## Finding a target band gap in crystals of space group P-4m2

This search covers 12 crystals of space group P-4m2. The target is a band gap of 1.437 eV, within 0.060 eV, and each candidate gets its own revTPSS run in VASP. We already have the mean nearest-neighbour distance of every candidate from earlier calculations. The table shows them.

```json
[
  {"candidate": "Nb2Co2SiGe", "mean nearest-neighbour distance (Å)": 2.422},
  {"candidate": "ScAlN2", "mean nearest-neighbour distance (Å)": 1.977},
  {"candidate": "B2SbAs", "mean nearest-neighbour distance (Å)": 2.144},
  {"candidate": "Ga2SbAs", "mean nearest-neighbour distance (Å)": 2.530},
  {"candidate": "Ti2PdPtSiGe", "mean nearest-neighbour distance (Å)": 2.533},
  {"candidate": "LuNbO4", "mean nearest-neighbour distance (Å)": 2.067},
  {"candidate": "Hg2TeSe", "mean nearest-neighbour distance (Å)": 2.746},
  {"candidate": "LaNbO4", "mean nearest-neighbour distance (Å)": 2.165},
  {"candidate": "InAuP2", "mean nearest-neighbour distance (Å)": 2.452},
  {"candidate": "AlBAs2", "mean nearest-neighbour distance (Å)": 2.221},
  {"candidate": "In2SbAs", "mean nearest-neighbour distance (Å)": 2.714},
  {"candidate": "InAlN2", "mean nearest-neighbour distance (Å)": 1.980}
]
```

Earlier results for crystals of space group P-4m2 show that a larger mean nearest-neighbour distance mostly goes with a smaller band gap. This guides the choice.

For ScAlN2, the first candidate, the band gap is 2.018 eV.

Since the result is too high, the next candidate has a larger mean nearest-neighbour distance: AlBAs2, at 2.221 Å, giving 0.663 eV.

A line through the last two points suggests a mean nearest-neighbour distance of roughly 2.082 Å. Among those left, LuNbO4 is closest at 2.067 Å and gives 1.470 eV.

That is the crystal we were after. The search ends.